### Tuning the electron affinity of NaHO (P2_1/m) by thickness of a film with (010) faces

This study addressed the thickness of a film with (010) faces required for an electron affinity of 1.37 eV in NaHO (P2_1/m), within 0.01 eV. The electron affinity was calculated with r2SCAN using the unnamed code. Only the settings 5.1, 8.4, 11.8 and 15.2 Å were available for the calculations.

The first run, at 15.2 Å, gave 1.10 eV. Since the opening run at an outermost setting fell short of the target, the search continued on the one remaining side, with 8.4 Å, which yielded 1.19 eV. The previous step moved toward the target without reaching it. A run further along, at 5.1 Å, yielded 1.36 eV. With this value within the tolerance, the search ended.